This search goes through 11 crystals of three elements looking for a minimum direct gap of 1.16 eV within 0.10 eV. The minimum direct gap of each candidate comes from a separate revPBE+D3(BJ) calculation in SIESTA 5.4.2. The geometries going into these calculations come from a prior relaxation with PBEsol. The table below lists the mean atomic mass of each candidate, which is already known.

```
candidate  structure  mean atomic mass (u)
Ge3CO8          Cmmm                    30
LaGaO3          R-3c                    51
Si3GeC4         Amm2                    26
LiAlO2      P4_12_12                    16
InAlN2           R3m                    42
ZnCd2Te3       I-4m2                   112
Si3SnC4         Amm2                    31
Si3PbC4         Amm2                    42
MgGeO3          C2/m                    29
SiGeO4          P2_1                    27
In5SbP4        I-4m2                    82
```

Previous results for crystals of three elements show minimum direct gap mostly decreasing as mean atomic mass increases, so the candidates are chosen with that in mind. The first candidate is MgGeO3, and its minimum direct gap comes out at 3.02 eV. Too high, so we pick a candidate with a higher mean atomic mass. LaGaO3 has 51 u and gives 3.93 eV. This did not go as the rule of thumb suggested: LaGaO3 took us further from the target, so there is more to it than the mean atomic mass. We need to come down, so we try ZnCd2Te3, whose mean atomic mass of 112 u is higher. The calculation gives 1.16 eV. Since the value is within the tolerance, this is the crystal the search was meant to find.